**Matching a required ionisation energy within a set of films that contain antimony**

Among 13 films that contain antimony, a crystal with an ionisation energy of 5.171 eV (tolerance 0.050 eV) was sought. Each candidate was calculated in turn with PBEsol in GPAW.

The band gap of each candidate was already known from earlier calculations and is listed below.

```
candidate         crystal structure                     film  band gap (eV)
Ga3SbAs2(010)                    Cc                    3.6 Å            1.5
Ca2SbCl(11-20)                 P3m1                   11.4 Å            1.2
SrCdSbF(100)                 P4/nmm                    8.9 Å            0.5
AlInSbP(11-20)                  R3m                   10.7 Å            0.7
AlGa3Sb4(010)                    Cm                   10.8 Å            0.5
Al4GaSb5(100)                  Imm2                    8.7 Å            0.6
In5Bi2Sb3(110)                    –  12 Å, Bi at the surface            0.5
AlGaInSb3(010)                   Cm                   13.3 Å            0.6
AlGa2SbAs2(100)              Pmn2_1                    4.1 Å            1.5
GaInSbP(11-20)                 P3m1                    8.4 Å            1.0
InAlSb2(110)                  I-42d                    9.0 Å            0.8
AlGa4SbAs4(010)                  Cm                    8.2 Å            0.9
GaIn3Sb2As2(010)                 Cm                   11.0 Å            0.5
```

Earlier results for films that contain antimony showed that those with a larger band gap mostly had a higher ionisation energy. This trend was used to choose the next candidate.

The first candidate was AlGa3Sb4(010), with an ionisation energy of 4.616 eV.

Too low. The next candidate, InAlSb2(110), had a larger band gap (0.8 eV) and gave 4.774 eV.

With the result too low, the search moved to a larger band gap: GaInSbP(11-20) (1.0 eV), which gave 4.761 eV.

GaInSbP(11-20) did not follow the rule of thumb: its result moved away from the target. The band gap alone was therefore not decisive, and further candidates were calculated. Since the value fell short of the target, Ga3SbAs2(010) was chosen for its larger band gap of 1.5 eV. The result was 5.200 eV.

The result met the target of 5.171 eV within the tolerance, so this was the crystal being sought.